Which share of Cl replaced by Br brings the formation energy of TiCl4 (P2/c) to -1.891 eV/atom, within 0.010 eV/atom? Calculations with vdW-DF-cx in SIESTA can answer this. The available settings are limited to 0, 37.5, 50, 75 and 100 %, so the answer has to be taken from among these.

At 37.5 %, the calculation gives -1.784 eV/atom. That is too high, and a single run does not show which way to go, so the next run was at 50 %. It gave -1.748 eV/atom. A straight line through the last two runs reaches the target at about 0 %. The nearest available setting is 0 %, which gave -1.896 eV/atom. With the result inside the tolerance, the search stops at this point.